**Finding the strain along [0001] under uniaxial stress that gives LaLuO3 (P3m1) a target mean nearest-neighbour distance**

The question here is at which strain along [0001] under uniaxial stress the mean nearest-neighbour distance of LaLuO3 (P3m1) reaches 2.272 Å, within 0.001 Å. We answer it with PBEsol calculations in GPAW. Runs can be done at -1, 0, +1 and +2 %, but not at any setting in between or beyond.

A first calculation at 0 % yields 2.269 Å.

Physics helps here: stretching a crystal usually moves its atoms apart. As the current value is too low, we move to +1 %. The result is 2.272 Å.

That is close enough to the target of 2.272 Å, so the search ends after two runs.